Which of these 12 crystals of space group Cm reaches a volume per atom of 13.0 Å³? A miss of up to 0.9 Å³ is allowed. We compute the volume per atom of one candidate after another, using PBE in VASP 6.6.1. We start from the mean atomic mass, which is known for all candidates:

```
candidate   mean atomic mass (u)
CsCuH4SO5                   26.0
Ge2Sb2S5                    61.0
Mg2Zn3O5                    32.5
Ti7TaSiC3                   48.3
AlGa4P2N3                   41.0
MgZnCd2Te4                 103.1
CsK3Se6                     72.4
Pb4TeS3                    131.6
Zr3Hf3N4O6                  60.1
Si7GeSn2C2                  44.2
Fe4NiPd3B8                  43.0
Cd6Te5S                    112.0
```

In crystals of space group Cm, mean atomic mass and volume per atom mostly move together. Those with a higher mean atomic mass tend to have a larger volume per atom. We choose with this in mind. First up is AlGa4P2N3, with a result of 14.8 Å³. Too high. The next candidate should have a lower mean atomic mass. We take Mg2Zn3O5 (32.5 u), which gives 12.3 Å³. The search ends here. This crystal is the one.